Using PBE in VASP 6.6.1, I search for the strain along [001] under uniaxial stress that gives Na3CoO3 (I-43m) a volume per atom of 15.741 Å³, with a tolerance of 0.007 Å³. The workflow only runs at a fixed set of settings, so I can choose among -2.25, -1.5, -0.75 and 0 % and no other values.

Starting at -2.25 %, I get 15.694 Å³. The value so far is too low. Since stretching a crystal usually gives it more volume, I moved to -0.75 %, which gave 15.787 Å³.

From the last two runs, a linear estimate gives roughly -1.49 %. I use -1.5 %, as close as the settings allow, and get 15.738 Å³. The search is complete after three runs, as the result falls within the tolerance.

The following table gives the complete sequence of runs, in the order I ran them.

```json
[
  {"strain (%)": -2.25, "volume per atom (Å³)": 15.694},
  {"strain (%)": -0.75, "volume per atom (Å³)": 15.787},
  {"strain (%)": -1.5, "volume per atom (Å³)": 15.738}
]
```